## Searching among films with (010) faces for a prescribed electron affinity

The task is to find one of 13 films with (010) faces whose electron affinity is 1.3 eV, within 0.1 eV. The electron affinity is obtained from calculations with r2SCAN+D3(BJ) in VASP, made for a single candidate at a time. Before these calculations were made, the structures had been relaxed with a different method, r2SCAN. Previous calculations have already established the band gap of the candidates, and these values are listed here.

```
candidate           crystal structure             film  band gap (eV)
Ga3AlN4(010)                       Cm            7.9 Å            2.3
GaIn2SbAs2(010)                  Imm2           19.3 Å            0.6
AlIn2P3(010)                       Cc           10.5 Å            1.9
Na3BiO4(010)                     P2/c           13.4 Å            1.5
NaHO(010)                      P2_1/m            5.1 Å            3.1
SiGe3(010)                       Imm2  6.5 Å, H-capped            1.1
Al3SbPN(010)                       Cm            3.6 Å            2.2
Al3GaIn2As3P3(010)                 Cm           18.2 Å            1.5
KClO3(010)                     P2_1/m           16.8 Å            5.7
CaCl2(010)                       Pnnm            9.7 Å            5.9
BiSeI(010)                       Pnma            6.3 Å            1.6
Al5SbAs3P(010)                     Cm            6.1 Å            0.5
AlIn2Sb2As(010)                  Imm2           19.8 Å            0.7
```

Earlier results for films with (010) faces show that those with a larger band gap mostly have a smaller electron affinity. This guides the choice among the candidates.

The search starts with SiGe3(010), and the result is 3.5 eV. As the last result is too high, we move to KClO3(010), whose band gap is larger at 5.7 eV, and obtain 1.3 eV. That agrees with 1.3 eV within the tolerance, so this crystal is the one we were looking for.